Finding the share of As replaced by P at which GaAlAs2 (P-4m2) reaches a given density

Which share of As replaced by P gives GaAlAs2 (P-4m2) a density of 4.3 g/cm³, within 0.1 g/cm³? Runs with PBE in the unnamed plane-wave code settle the question. Calculations are available only at the following settings: 0, 25, 50, 75 and 100 %.

The run at 50 % comes first and gives 3.8 g/cm³. The result lies below the target, and one run cannot show which way to move. The run at 25 % gives 4.1 g/cm³. The last two runs, joined by a straight line, meet the target at about 8 %. The run at 0 %, the nearest available, gives 4.3 g/cm³. The result meets the target of 4.3 g/cm³ within the tolerance, so no further run is needed. The search took three runs.